Among 11 films that contain vanadium I want to find one with an ionisation energy of 7.05 eV, within 0.10 eV. The ionisation energy is computed with r2SCAN in VASP for one candidate after another. The table below lists the band gap of every candidate, taken from earlier calculations.

```
candidate     crystal structure    film  band gap (eV)
VO2(001)               P4_2/mnm   4.2 Å          0.295
Li2VO2F(110)               C2/m   7.9 Å          0.638
YVO4(001)                I4_1/a  11.1 Å          3.091
MgV2O6(010)                C2/m   3.5 Å          2.878
NbVO4(100)              P-42_1m   9.4 Å          0.545
V2Zn2O7(110)               C2/m  15.1 Å          2.530
LaVO4(110)             I4_1/amd   5.3 Å          3.715
V2O5(010)                  Pmmn  17.4 Å          1.241
BiVO4(110)             I4_1/amd  10.3 Å          2.781
TaVO5(010)               P2_1/m   7.4 Å          1.940
NbVO5(010)                   Cm   9.2 Å          2.070
```

I rely on a pattern seen earlier for films that contain vanadium: those with a larger band gap mostly show a higher ionisation energy.

My first choice is NbVO4(100), with a result of 5.65 eV. The value falls short, so I look for a larger band gap and pick TaVO5(010), at 1.940 eV. Its result is 6.93 eV. A linear estimate from the last two runs gives a band gap of about 2.071 eV. The closest candidate still available is NbVO5(010), at 2.070 eV, and it comes out at 7.01 eV. That is within the tolerance, so this is the crystal I was looking for.